Using LAMMPS with Stillinger-Weber, candidates among 11 crystals of three elements are calculated one by one until one has a density of 7.0 g/cm³, within 0.1 g/cm³. Already available for all candidates is the mean atomic mass:

| candidate | mean atomic mass (u) |
|---|---|
| Cd7Se2S5 (I-4m2) | 78.94 |
| Zn2TeS (R3m) | 72.60 |
| Cd4Te3Se (Pmm2) | 113.93 |
| HgCdTe2 (Cm) | 142.05 |
| Cd6SeS5 (P-4m2) | 76.14 |
| Cd6Te5Se (Cm) | 115.95 |
| Cd4HgSe5 (I-4) | 104.51 |
| Zn5Cd2S7 (R3m) | 55.44 |
| Zn7Se3S4 (R3m) | 58.77 |
| Cd4SeS3 (R3m) | 78.10 |
| HgZnTe2 (P3m1) | 130.29 |

Earlier results for crystals of three elements show that those with a higher mean atomic mass mostly have a higher density. This guides the choice.

First candidate: Zn7Se3S4, with a density of 4.6 g/cm³. To bring the value up, HgZnTe2 is chosen (mean atomic mass 130.29 u, higher). Result: 7.0 g/cm³. It meets the target of 7.0 g/cm³. This is the crystal sought.